We search 12 crystals of space group F-43m for one whose minimum direct gap equals 2.809 eV within 0.200 eV. Each candidate requires a calculation with PBEsol, carried out in Quantum ESPRESSO 7.5. The mean nearest-neighbour distance of each candidate is known from earlier calculations and is listed in the following table.

<table>
<tr><th>candidate</th><th>mean nearest-neighbour distance (Å)</th></tr>
<tr><td>Li5AsO</td><td>2.069</td></tr>
<tr><td>CaSeO4</td><td>1.882</td></tr>
<tr><td>SrCaZrSnO6</td><td>2.200</td></tr>
<tr><td>BaSrHfPbO6</td><td>2.240</td></tr>
<tr><td>Li6PBrO5</td><td>1.860</td></tr>
<tr><td>MgZnAl4Te8</td><td>2.724</td></tr>
<tr><td>SrMgHfTiO6</td><td>2.109</td></tr>
<tr><td>ZrSi4GeN8</td><td>1.898</td></tr>
<tr><td>BeWO4</td><td>1.641</td></tr>
<tr><td>BaSrZrHfO6</td><td>2.239</td></tr>
<tr><td>SiGeO4</td><td>1.628</td></tr>
<tr><td>Y4MgZnS8</td><td>2.502</td></tr>
</table>

The choice is guided by earlier results for crystals of space group F-43m, which show that those with a larger mean nearest-neighbour distance mostly have a smaller minimum direct gap.

For SrMgHfTiO6, taken first, the result is 1.660 eV. The value is below the target, which points to a smaller mean nearest-neighbour distance. Accordingly, CaSeO4 (mean nearest-neighbour distance 1.882 Å) is calculated and gives 2.698 eV. Since this is within the tolerance, this crystal is the one that was looked for.